Question: at which biaxial strain in the (010) plane does the band gap of HfTi3O8 (Cmmm) reach 1.800 eV, within 0.010 eV? Answered with PBE calculations in Quantum ESPRESSO. Only the settings 0, +1.5, +3 and +4.5 % are open for runs.

Initial setting +4.5 % gives 1.705 eV. With the first run at one end of the range and its value too low, there is only one direction left to search. +3 % comes next and yields 1.797 eV. That is near enough to 1.800 eV, so the search ends after two runs.